# Matching a wanted density within crystals that contain sulfur

Which of 9 crystals that contain sulfur has a density of 2.535 g/cm³, within 0.200 g/cm³? The density is calculated with PBE in the unnamed code, one candidate at a time. The mean atomic mass of each candidate is already known. The table lists it.

```
candidate,structure,mean atomic mass (u)
Na2S3,R-3m,28
PbS,P6_3/mmc,120
LaSc3S,Pm-3m,61
Zn3Se2S,P6_3mc,64
Mo2Se2S,P2_1/m,76
Pd2PtS3,I4/mmm,84
ScSb3S,Pm-3m,88
BaS,P6_3/mmc,85
Si3S,Im-3m,29
```

Earlier work on crystals that contain sulfur shows a trend. A higher mean atomic mass mostly comes with a higher density. The next candidate is chosen with this in mind.

For Zn3Se2S, the first candidate, the density is 4.771 g/cm³.

The result is too high. We turn to a lower mean atomic mass and choose Si3S (29 u). It yields 2.997 g/cm³.

Since the result is too high, Na2S3 comes next. Its mean atomic mass of 28 u is lower. The calculation gives 1.934 g/cm³.

No crystal was found. The window for the mean atomic mass was 28 u to 29 u. This window follows from the data and from the rule behind the search. None of the untried candidates falls inside it. The closest result was 2.997 g/cm³, for Si3S.